The task is to pick out, among 11 crystals that contain caesium, one with a formation energy of -2.40 eV/atom, within 0.04 eV/atom. Each candidate is calculated in turn with PBE in the unnamed code.

What is known beforehand is the mean atomic mass of each crystal, listed in the table below.

\begin{tabular}{lrr}
\hline
candidate & structure & mean atomic mass (u) \\
\hline
CsTlBrF2 & Imm2 & 91 \\
Cs2HgPdI5Cl & Fmm2 & 124 \\
Cs2RbPb3I9 & P-3m1 & 141 \\
CsAlBrF2 & Imm2 & 56 \\
CsKBa4As2Br4 & Imm2 & 99 \\
Cs3Na2Br5 & I4/mmm & 84 \\
CsTe2O6 & Fd-3m & 54 \\
Cs2ScCuI6 & Fm-3m & 114 \\
CsInBrF2 & Imm2 & 73 \\
CsInCl3 & Fm-3m & 71 \\
CsGaBrF2 & Imm2 & 64 \\
\hline
\end{tabular}

Among crystals that contain caesium, the mean atomic mass and the formation energy tend to rise together in earlier results, so a higher mean atomic mass points to a higher formation energy. This helps decide where to look. The search starts with CsTlBrF2, which gives -1.88 eV/atom. Being too high, the result points towards a lower mean atomic mass, so CsAlBrF2 is tried next. Its mean atomic mass is 56 u, and it yields -2.39 eV/atom. With that, the target of -2.40 eV/atom is met within the tolerance, and the search has found its crystal after two runs.